Finding the right uniaxial strain along z for a target width of the top valence band in BaAg2GeS4 (I-42m)

At which uniaxial strain along z does the width of the top valence band of BaAg2GeS4 (I-42m) come to 1.32 eV, within 0.01 eV? I tried to answer this with PBE calculations in the unnamed plane-wave code. I could only run the calculations at -3, -2.25, -1.5, -0.75 and 0 %, so the answer has to come from those settings.

I began with 0 %, which gives 1.29 eV. Because I had started at an extreme setting and fallen short, there was only one direction left to go. I moved to -0.75 % and obtained 1.32 eV. That result lies within the tolerance, so two runs were all it took.